Tuning the band gap of LiZnP (half-Heusler) by strain along [001] under uniaxial stress

This section searches for the strain along [001] under uniaxial stress that brings the band gap of LiZnP (half-Heusler) to 1.536 eV, within 0.008 eV. All runs use r2SCAN+D3(BJ) in VASP 6.6.1. The calculations are possible at -1.5, -1, -0.5 and 0 % and at no other setting.

The first run, at −1.5 %, gives 1.376 eV.

I start at one end of the range, and the result falls short. This leaves settings on one side only. With −1 %, the value becomes 1.430 eV.

Drawing a straight line through the last two results, we place the target at about −0.02 %. At 0 %, the nearest setting we can use, the result is 1.540 eV.

This meets the target of 1.536 eV within the tolerance, and the search finishes after three runs.